Finding the thickness of a film with (110) faces that gives SnSeS (Imma) the wanted electron affinity

We're searching for the thickness of a film with (110) faces that gives SnSeS (Imma) an electron affinity of 5.27 eV, plus or minus 0.03 eV, by running PBE in VASP 6.6.1 at several settings. Runs exist for 5.4, 8.1, 10.8 and 13.5 Å. Those are the only settings we can pick from.

Our first setting is 13.5 Å, and it gives 5.35 eV. So the opening run was at the edge of the range, and it gave too high a value. There is no room to go further out, which means every remaining candidate is on one side. We take 10.8 Å next and get 5.28 eV. Since this is within the tolerance of the target value, there is no need for another run.